**Finding the share of Se replaced by Te that gives CdSe (zinc blende) a chosen volume per atom**

For CdSe (zinc blende), the volume per atom should reach 31.540 Å³, within 0.300 Å³. The share of Se replaced by Te needed is found with PBE in Quantum ESPRESSO 7.5. The choice is limited to 0, 25, 50, 75 and 100 %, since runs are possible only there.

At 75 %, the first run gives 34.692 Å³.

Too high, but a single run gives no direction. A second run at 50 % gives 33.005 Å³.

A linear estimate from the last two runs puts the target near 28 %. The closest available setting is 25 %, which gives 31.396 Å³.

That is close enough to 31.540 Å³. The search needed three runs in all.

The complete set of runs, in chronological order, is given in the table.

```
share replaced (%)  volume per atom (Å³)
75                                34.692
50                                33.005
25                                31.396
```